For Li2NbSbO6 (R-3), we look for the strain along [11-20] under uniaxial stress that brings the volume per atom to 10.963 Å³, within 0.010 Å³. Each run uses PET-OMat-S in UPET 0.3.1. The runs are limited to -2, -1, 0, +1 and +2 %, and nothing in between.

At 0 %, our first calculation gives 10.897 Å³. Right now we are too low. Here the physics helps: stretching a crystal usually gives it more volume. That points us to +2 %, which gives 11.017 Å³. A straight line through the last two runs hits the target at about +1.1 %. The nearest setting we can use is +1 %, and it gives 10.956 Å³. We now hit 10.963 Å³ within the tolerance, which finishes the search after three runs.